Our target is a density of 4.674 g/cm³, with a tolerance of 0.300 g/cm³. The candidates are 13 crystals of space group I4/mmm. We compute their densities one by one with PET-OMat-S in UPET.

The mean atomic mass of each candidate is already known. It is listed below.

| candidate | mean atomic mass (u) |
|---|---|
| ZnIr2B2 | 94.29 |
| CaN2 | 22.70 |
| Mo4N3 | 60.83 |
| Sr3Fe2O6 | 42.78 |
| Y2NiO4 | 42.93 |
| GaNi4Sn2Sb | 82.96 |
| LaMnBiAs | 119.44 |
| CdPb2Te2Se | 143.50 |
| VMo2 | 80.95 |
| Ni5Pd3 | 76.59 |
| LuPd2 | 129.27 |
| HfAgGe | 119.66 |
| VSi2 | 35.70 |

Among crystals of space group I4/mmm, a higher mean atomic mass mostly goes with a higher density. This is known from earlier results. It helps us choose the next candidate.

A first calculation for CdPb2Te2Se yields a density of 7.359 g/cm³.

This is too high. So we choose a crystal with a lower mean atomic mass: LaMnBiAs, with 119.44 u. It gives 7.915 g/cm³.

The rule of thumb fails for LaMnBiAs. Its result lies further from the target. The mean atomic mass is only a rough guide, and we continue. We are above the target. We therefore move to a lower mean atomic mass. The candidate Ni5Pd3 has 76.59 u and gives 10.085 g/cm³.

With Ni5Pd3, the search took a step backwards. The mean atomic mass is evidently not the only influence. We keep searching. We are above the target. We therefore move to a lower mean atomic mass. The candidate CaN2 has 22.70 u and gives 2.898 g/cm³.

A linear estimate from the last two results suggests a mean atomic mass of about 36.02 u. Among those left, VSi2 is nearest, at 35.70 u. Its result is 4.593 g/cm³.

That is close enough to 4.674 g/cm³. This crystal is our answer.